For ZrTiPd2Si4 (Pm), the biaxial strain in the (001) plane is sought at which the in-plane stress equals -2.7 GPa to within 0.3 GPa. Each run uses r2SCAN in VASP 6.6.1. Calculations are available only at -1.5, -0.75, +0.75 and +1.5 %.

The first run, at -0.75 %, gives -1.4 GPa. It is known that more stretching needs more tensile stress. With the value so far too high, the search moves to -1.5 %, which yields -2.8 GPa. This run is within the tolerance, and the search concludes after two runs. Exactly -2.7 GPa would require about -1.446 %, as interpolation between the runs shows.